Finding a crystal with a chosen Young's modulus among crystals that contain tin

The task is to find, among 11 crystals that contain tin, a crystal with a Young's modulus of 82.89 GPa give or take 2.00 GPa. We work through the candidates one by one, using r2SCAN in GPAW. Here are the values of formation energy for the candidates, known from earlier calculations.

| candidate | structure | formation energy (eV/atom) |
|---|---|---|
| ZnSnAs2 | I-42d | −0.272 |
| LiCdPtSn | F-43m | −0.493 |
| SnC | zinc blende | 0.686 |
| SiSn | wurtzite | 0.154 |
| Sn3TeSeS | P3m1 | −0.347 |
| GeSnS4 | I-4 | −0.440 |
| GeSnTe2 | P4/mmm | −0.096 |
| GeSnSe2 | P4/mmm | −0.234 |
| SiSn | zinc blende | 0.141 |
| GeSnS2 | P4/mmm | −0.243 |
| In2CdSnP4 | I-42m | −0.286 |

When choosing among crystals that contain tin, it helps that a higher formation energy has mostly gone with a higher Young's modulus in earlier results for such crystals. We let this guide the search. First up is LiCdPtSn. Its Young's modulus is 79.40 GPa. The result is below the target. We therefore move to a higher formation energy and try GeSnS4 (−0.440 eV/atom), which gives 29.46 GPa. GeSnS4 did not behave as the rule of thumb suggested: its result moved away from the target. So the formation energy is not the whole story, and we keep searching. We are too low, which points to a crystal with a higher formation energy. With −0.096 eV/atom, GeSnTe2 fits, and it gives 82.35 GPa. This is the crystal we were looking for.